Which share of Zr replaced by Hf brings the density of CaZrS3 (Pnma) to 4.29 g/cm³, within 0.07 g/cm³, can be answered with PBEsol calculations in the unnamed code, and that is what was done here. Runs are only possible at 0, 25, 50, 75 and 100 %, so the answer has to come from one of those settings.

A first calculation at 75 % comes out at 4.68 g/cm³.

That is too high, and since a single run does not show which way to go, a second run was made at 50 %, giving 4.32 g/cm³.

That meets the target within the tolerance, so we can stop here.